**Locating a crystal with a given mean nearest-neighbour distance among crystals of space group C2**

Which of 14 crystals of space group C2 has a mean nearest-neighbour distance of 3.0098 Å, to within 0.0400 Å? The mean nearest-neighbour distance is calculated for one candidate at a time, with PBEsol in VASP 6.6.1.

Each candidate is listed below together with its mean atomic mass, which is known in advance.

| candidate | mean atomic mass (u) |
|---|---|
| MgZnFe2F10 | 28.0 |
| La3YTe4O4 | 90.0 |
| Li4ZrTiO6 | 21.9 |
| Te8S | 117.0 |
| LuYGe2O7 | 47.4 |
| Zn2Sn2SbAs3 | 89.3 |
| LuYSi2O7 | 39.3 |
| Ti3NbSi4Ge4 | 53.3 |
| LuBiSb | 168.6 |
| Hf3Si3As8 | 87.1 |
| AlGaAsP | 50.7 |
| CaZrTa2O8 | 51.8 |
| Al8Sb4As3P | 59.9 |
| AlB2BiO6 | 35.4 |

For crystals of space group C2, previous calculations suggest that the mean atomic mass and the mean nearest-neighbour distance tend to rise together. We choose the next candidate on that basis. First, Ti3NbSi4Ge4 is calculated, giving a mean nearest-neighbour distance of 2.5463 Å. The value lies below the target, and the next choice is therefore La3YTe4O4, with a higher mean atomic mass of 90.0 u. Its result is 2.5070 Å. The result for La3YTe4O4 moved away from the target, against the rule of thumb, so the mean atomic mass is not all that matters. The search continues. To bring the value up, we pick a crystal with a higher mean atomic mass: Te8S, at 117.0 u. This gives 2.7721 Å. Since the value is too low, we try LuBiSb, whose mean atomic mass is higher at 168.6 u. The result is 3.0378 Å. This is the crystal we were looking for, so the search stops here.